Finding the share of Si replaced by Ge that sets the Debye temperature of WSi2 (I4/mmm)

We look for the share of Si replaced by Ge at which WSi2 (I4/mmm) has a Debye temperature of 642 K, within 7 K. The runs use HSE06 in the unnamed plane-wave code. Calculations exist for 0, 25, 50, 75 and 100 % and for no other settings.

We start at 25 %. The result is 598 K. This is too low. One run does not show which way to go, so we try 0 %. It gives 641 K. This lies within the tolerance of the target. The search took two runs.